**A target band gap among crystals of space group P1 that contain oxygen**

Which of 14 crystals of space group P1 that contain oxygen has a band gap of 7.0 eV, within 0.1 eV? The band gap is calculated with PBE0@PBE in GPAW, one candidate at a time. All geometries come from an earlier relaxation with PBE.

For every candidate the mean atomic mass is known in advance:

| candidate | mean atomic mass (u) |
|---|---|
| NaLi7B4O10 | 12.5 |
| CdSiGeSnO7 | 40.3 |
| SiGe2SnO8 | 35.0 |
| Na2Li2B2O5 | 14.7 |
| SiGe3N4O2 | 33.4 |
| Zr3HfO8 | 48.3 |
| Al3In5O12 | 42.4 |
| HfSi2GeN4O2 | 39.5 |
| Mg2WMoH4O10 | 27.4 |
| YInSiGeO7 | 37.9 |
| Si3GeN4O2 | 24.5 |
| Y2TaNbO8 | 48.3 |
| Na7LiB4O10 | 16.9 |
| Al3Ga5O12 | 31.1 |

The choice is guided by earlier results for crystals of space group P1 that contain oxygen: where the mean atomic mass is higher, the band gap is mostly smaller.

1. Zr3HfO8 comes first. Its band gap is 6.3 eV.
2. That is too low, so the next candidate has a lower mean atomic mass: YInSiGeO7, at 37.9 u. It gives 5.6 eV.
3. Contrary to the guide, YInSiGeO7 moves the result away from the target. Other factors besides the mean atomic mass matter here. The search continues. Since the value is too low, Na7LiB4O10 is tried next for its lower mean atomic mass of 16.9 u. It gives 6.1 eV.
4. The result falls short of the target, so a crystal with a lower mean atomic mass follows. NaLi7B4O10, with 12.5 u, gives 6.9 eV.

A match. Search finished after four runs.